Which of 13 crystals that contain sulfur has a mean nearest-neighbour distance of 2.05 Å, to within 0.02 Å? The mean nearest-neighbour distance is calculated for one candidate at a time, with SevenNet-0+D3(BJ) in SevenNet. For every candidate, the mean atomic mass is already known and is given in the following table.

\begin{tabular}{lrr}
\hline
candidate & structure & mean atomic mass (u) \\
\hline
Sn3Se4S2 & P-1 & 81.79 \\
SnSeS & P3m1 & 76.58 \\
Ga8Se7S & P3m1 & 71.42 \\
Zr2TiVS8 & P-3m1 & 44.81 \\
ZrSO & P4/nmm & 46.43 \\
CsRbS & P4/nmm & 83.48 \\
BiSb3Te3S3 & Cm & 105.32 \\
ZrHf3S8 & P-42m & 73.60 \\
In4Cu3AgS8 & C2 & 63.39 \\
AgGaS2 & R3m & 60.43 \\
In2SeS & P-6m2 & 85.17 \\
CuBSeS & I2\_12\_12\_1 & 46.35 \\
YAgSO & Pmm2 & 61.21 \\
\hline
\end{tabular}

Among crystals that contain sulfur, a higher mean atomic mass has mostly gone with a larger mean nearest-neighbour distance in earlier results. This helps us decide which candidate to try.

The first candidate is YAgSO, whose mean nearest-neighbour distance comes out at 2.31 Å. Too high. A lower mean atomic mass should help, so CuBSeS is next, with a mean atomic mass of 46.35 u. It gives 2.04 Å. As this falls within the tolerance, the search ends with this crystal, after two runs in total.